The target is a mean nearest-neighbour distance of 2.905 Å for NbSbTe4 (P-6m2), within 0.001 Å, and the variable to adjust is the pressure. Each run was a calculation with PBE+D3(BJ) in the unnamed plane-wave code. For this part of the report, the only settings that could be modelled were 0, 1, 2 and 4 GPa.

The first run, at 0 GPa, gives 2.914 Å. It is known that pressure usually brings the atoms closer together. As the result up to this point was too high, this pointed towards 1 GPa, which gave 2.911 Å. Since the last step did not go far enough, the next run was at 2 GPa, further on. The result is 2.905 Å. Since this is within the tolerance, the search stopped at this point, having taken three runs.

The following table brings together all of the runs, listed in the order they were completed.

```
pressure (GPa)  mean nearest-neighbour distance (Å)
0                                             2.914
1                                             2.911
2                                             2.905
```